For Hf3TiS8 (I-42m), the pressure is sought at which the band gap equals 0.53 eV within 0.01 eV. The search uses PBE as implemented in GPAW. The crystal structures were relaxed beforehand with PBEsol, a different method from the one used for the values here. Only the settings 0, 3, 6 and 9 GPa are available for these runs.

Run one is made at 0 GPa and gives 0.64 eV. The first run was made at one end of the range of settings, and its value came out too high. Only settings on one side of it therefore remain, so 3 GPa was run next, giving 0.61 eV. A straight line through the last two runs reaches the target at about 11.0 GPa. The nearest available setting is 9 GPa, which gives 0.53 eV. The result is within tolerance, which concludes the search.